Finding the pressure that gives SrCaZr2O6 (P4/mmm) a chosen change in volume per atom

For SrCaZr2O6 (P4/mmm), we search for the pressure that brings the change in volume per atom to −3.67 %, accepting any result within 0.50 %. All runs use PBEsol in VASP 6.6.1. Runs are available at 5, 10, 15 and 20 GPa and at no other settings.

The search opens with a run at 15 GPa, which gives −7.41 %. The result is too low, but a single run says nothing about which way to go. A second run at 10 GPa gives −5.24 %.

The linear estimate from the last two runs is about 6.4 GPa. The nearest setting we can use is 5 GPa, and it gives −2.80 %. The target of −3.67 % is bracketed by the results of the adjacent settings 5 GPa and 10 GPa, and neither result lies within the tolerance. This ends the search without a match. The best available is 5 GPa, with −2.80 %, while a straight line between the two results gives about 6.8 GPa as the setting that would reach the target.